Which of the crystals that contain aluminium has the required mean nearest-neighbour distance?

We are given 16 crystals that contain aluminium and wish to find one whose mean nearest-neighbour distance lies within 0.03 Å of 2.40 Å. The mean nearest-neighbour distance is computed for a single candidate at a time, with PET-OMat-S in UPET. We start from the following table, which gives the known mean atomic mass of each candidate.

| candidate | mean atomic mass (u) |
|---|---|
| AlIn2BN4 (Cm) | 40.43 |
| TiAlCu (P3m1) | 46.13 |
| La2AlFeO6 (C2/m) | 45.66 |
| AlAs (rock salt) | 50.95 |
| Al2GaAsN2 (P3m1) | 37.77 |
| AlWC2 (P-6m2) | 58.71 |
| Al5As2P3 (Imm2) | 37.77 |
| AlIn2P3 (Imm2) | 58.26 |
| AlGa3In2P6 (Pm) | 54.30 |
| NbAlRhW (P4mm) | 101.66 |
| Al2InAs3 (Imm2) | 65.59 |
| Ti4AlCoN2 (P-6m2) | 38.17 |
| Al6Cu2Ru (P-3m1) | 43.34 |
| AlAg3 (Pmmn) | 87.65 |
| Al2SbAs (C222) | 62.66 |
| GaAlSb2 (C222) | 85.06 |

We are guided by earlier results for crystals that contain aluminium: within this group, a higher mean atomic mass mostly goes with a larger mean nearest-neighbour distance.

The search opens with TiAlCu, which gives 2.68 Å. Since the value is too high, we choose Al5As2P3, with a lower mean atomic mass of 37.77 u, and obtain 2.40 Å. So this is the crystal we were seeking, and no further candidates need be examined.